Which biaxial strain in the (11-20) plane brings the volume per atom of MgZnO2 (P3m1) to 11.88 Å³, within 0.01 Å³? Calculations with rigid-ion Morse, done in LAMMPS 22 Jul 2025, settle this. The choice of setting is limited to -1.5, -0.75, 0, +0.75 and +1.5 %.

Run 1 is at +1.5 %. It gives 11.99 Å³. Result so far: too high. From physics, stretching a crystal usually gives it more volume. The search therefore continues with 0 %, which gives 11.84 Å³. The last two runs define a straight line. It meets the target near +0.40 %. The closest setting is +0.75 %, which gives 11.91 Å³. Between 0 % and +0.75 % there is no further setting. The target 11.88 Å³ lies between their results. Neither is within the tolerance. We report +0.75 % as the closest, with 11.91 Å³. A straight line through the two results gives about +0.43 %.